The question addressed here is at which biaxial strain in the (001) plane the band gap of Mo4SeS7 (Pm) reaches 0.86 eV, within 0.01 eV, and calculations with PySCF at the LDA level are used to answer it. The structures had been optimised beforehand with PBE+D3(BJ), a different method from that of the present calculations. Only the settings -4.5, -3, -1.5 and 0 % are accessible to the calculations, which restricts the comparison to these points.

At 0 %, the initial calculation yields 0.70 eV. A value that is too low at the very end of the range leaves only the settings on one side to be tried, and the search accordingly moved to -1.5 %, where the result was 0.74 eV. The last step went in the right direction but not far enough, so the next run is made further on, at -4.5 %, giving 0.86 eV. As this result falls within the tolerance around the target of 0.86 eV, the search stopped at this point.